# Finding the number of layers that gives GeS2 (P4_2/nmc) a target band gap

The question addressed here is what number of layers gives GeS2 (P4_2/nmc) a band gap of 1.25 eV, to within 0.02 eV. Each step is a calculation with PBE+D3(BJ), carried out in GPAW 26.7.0. The available settings are limited to 1, 2, 3 and 4 layers.

Run 1 is at 3 layers and gives 1.17 eV.
Too low so far. To establish the direction, a second point is taken at 4 layers, which yields 1.13 eV.
As the step went in the wrong direction, 2 layers is tried instead, with a result of 1.25 eV.
That lies close enough to 1.25 eV, and the search stops after three runs.